### The biaxial strain in the (010) plane at which FeCo3 (Pmm2) attains a chosen mean nearest-neighbour distance

Using LAMMPS with EAM, we looked for the biaxial strain in the (010) plane at which FeCo3 (Pmm2) attains a mean nearest-neighbour distance of 2.460 Å, accepting results within 0.003 Å. Runs are available at -3, -2, -1 and 0 % and at no other settings.

A first run at 0 % returns 2.504 Å. The value so far is too high. Since stretching a crystal usually moves its atoms apart, the next run moved to −2 %, which gave 2.460 Å. That result lies within the tolerance, and no further runs were needed. The search took two runs in total.